Among 9 crystals that contain chlorine, we seek an effective electron mass of 0.618 mₑ, allowing a deviation of 0.010 mₑ. Calculations with r2SCAN in the unnamed code proceed one candidate at a time. All structures enter these calculations after a prior relaxation with PBEsol.

The table below lists the band gap for every candidate, taken from earlier calculations.

```json
[
  {"candidate": "Ba2ClF3 (R3m)", "band gap (eV)": 6.6},
  {"candidate": "NaAgCl2 (Pmmn)", "band gap (eV)": 2.8},
  {"candidate": "Ca4BrClF6 (Pm)", "band gap (eV)": 5.7},
  {"candidate": "Cs5RbCl6 (P-3m1)", "band gap (eV)": 5.6},
  {"candidate": "Ca2ClF3 (R3m)", "band gap (eV)": 6.7},
  {"candidate": "Na2Ag3Cl5 (C2/m)", "band gap (eV)": 2.3},
  {"candidate": "LiAgCl2 (Pmmn)", "band gap (eV)": 2.8},
  {"candidate": "Na2Li2AgBr2Cl3 (Imm2)", "band gap (eV)": 3.6},
  {"candidate": "NaAgCl2 (P4/mmm)", "band gap (eV)": 1.9}
]
```

Earlier calculations on crystals that contain chlorine reveal a trend: the crystals with a larger band gap mostly show a larger effective electron mass as well. The search follows this trend.

We take LiAgCl2 first and obtain an effective electron mass of 0.418 mₑ. The value lies below the target. We therefore choose Ba2ClF3, with a larger band gap of 6.6 eV, and obtain 0.521 mₑ. We are below the target and move to Ca2ClF3, whose band gap of 6.7 eV is larger. This gives 0.620 mₑ. The result meets the target of 0.618 mₑ, so this crystal is the one sought.